At which share of S replaced by Se does the volume per atom of Li2MgSnS4 (Pc) reach 25.9 Å³, within 0.2 Å³? Answered by r2SCAN calculations in VASP. Runs are possible only at 0, 12.5, 50, 75 and 100 %.

First run at 0 %: 22.2 Å³. Since the first run already sat at an end of the range and came out too low, the search can only move the other way. 50 % gives 24.0 Å³.

Right direction, not far enough. Next 100 %: 25.8 Å³. This is within tolerance, and the search ends after three runs.